The question is which of 11 crystals that contain calcium has a formation energy of -2.8414 eV/atom, to within 0.1000 eV/atom. The formation energy is calculated for one candidate at a time with MACE at the MACE-MPA-0 level. From earlier work, the volume per atom is available for each of the candidates, and is collected in the following table.

```
candidate           volume per atom (Å³)
BaCaHf2O6 (Amm2)                  14.442
BaCaAl4Ga4 (Cmmm)                 21.589
CaSn2PbO6 (P4/mmm)                13.665
CaScSi (P4/nmm)                   24.234
Ca4SeO3 (Pm-3m)                   17.911
CaRuO3 (Imma)                     11.817
Ca2NdIn (Heusler)                 31.218
Ba3CaRu2S9 (P-3m1)                24.363
SrCaRu2O6 (Fm-3m)                 12.412
CaZr3Pb2O9 (Amm2)                 15.101
SrCaPb2S6 (I-42m)                 28.129
```

In earlier results for crystals that contain calcium, the volumes per atom and formation energies have mostly risen together, a larger volume per atom usually meaning a higher formation energy. The selection follows this pattern.

The first candidate is Ca4SeO3, whose formation energy comes out at -2.4633 eV/atom.

Being too high, the result points towards a smaller volume per atom. The choice falls on CaZr3Pb2O9 (15.101 Å³), which gives -2.8243 eV/atom.

This crystal therefore meets the requirement, and the search is complete.